Among 8 crystals of space group C2/m, a crystal with a density of 8.2 g/cm³, within 0.1 g/cm³, is sought. Candidates are calculated one after the other with CHGNet 0.3.0 in the chgnet package.

The following table gives the mean atomic mass, already known, for each candidate.

```
candidate,mean atomic mass (u)
Zn2As2O7,36
CaFeClO2,33
Mn2P2O7,26
MgV2O6,25
Na2MnO3,25
Hf3VO8,60
Zn2P2O7,28
Ge6SeS5,56
```

Earlier results for crystals of space group C2/m show that those with a higher mean atomic mass mostly have a higher density. This trend is used to guide the choice of candidates. A first calculation was made for Na2MnO3, giving 3.8 g/cm³. Since the result was too low, Ge6SeS5 was chosen next for its higher mean atomic mass of 56 u. A value of 4.5 g/cm³ was obtained. To bring the result up, a candidate with a higher mean atomic mass is needed. The next calculation is for Hf3VO8, with a mean atomic mass of 60 u, and gives 8.2 g/cm³. The result matches the target, 8.2 g/cm³, and this crystal is accepted. The search is completed after three runs.